The question addressed here is what biaxial strain in the (100) plane gives Al7Cu3Ir2Ru2 (P4mm) a strain normal to the plane of 1.40 %, to within 0.30 %. Each step is a calculation with PET-OMAD-S, carried out in UPET 0.3.1. The available settings are limited to -2.4, -1.2, +1.2 and +2.4 %.

Starting at +1.2 %, the value obtained is -1.20 %.

The current value is too low, and a crystal that is stretched in a plane usually gets thinner across it. The search therefore continued with -1.2 %, which produced 1.29 %. That lies close enough to 1.40 %, and the search stops after two runs.